### Which of the crystals of two elements has the basal-plane Drude plasma energy we need

The question was which of these 8 crystals of two elements reaches a basal-plane Drude plasma energy of 3.77 eV, give or take 0.10 eV. I worked through them one by one with r2SCAN in the unnamed plane-wave code. All structures had been relaxed with PBEsol first, and I used them as they were.

I already had the Fermi velocity of every candidate from previous calculations, listed below.

| candidate | structure | mean Fermi velocity (×10⁵ m/s) |
|---|---|---|
| RbO2 | I4/mmm | 1.061 |
| AgW2 | CdI2 type | 4.544 |
| VGa2 | P6/mmm | 2.868 |
| YC2 | I4/mmm | 9.736 |
| Ta2Ag | CdI2 type | 5.412 |
| IrMo | P-3m1 | 5.212 |
| NbAl | I4_1/amd | 4.766 |
| PdS | NiAs type | 4.353 |

For crystals of two elements, previous results suggest that a higher Fermi velocity tends to mean a higher basal-plane Drude plasma energy, and I picked candidates accordingly.

For IrMo, my first calculation, I got 7.34 eV. The result exceeded the target, and a candidate with a lower Fermi velocity was chosen, RbO2 at 1.061 ×10⁵ m/s. This gave 1.53 eV. A linear estimate from the two latest results gives a Fermi velocity near 2.661 ×10⁵ m/s. I picked VGa2, whose Fermi velocity of 2.868 ×10⁵ m/s is closest, and found 3.41 eV. Too low. Next I took PdS, whose Fermi velocity is higher (4.353 ×10⁵ m/s), and got 3.74 eV. That makes this the crystal I was after, matching 3.77 eV closely enough.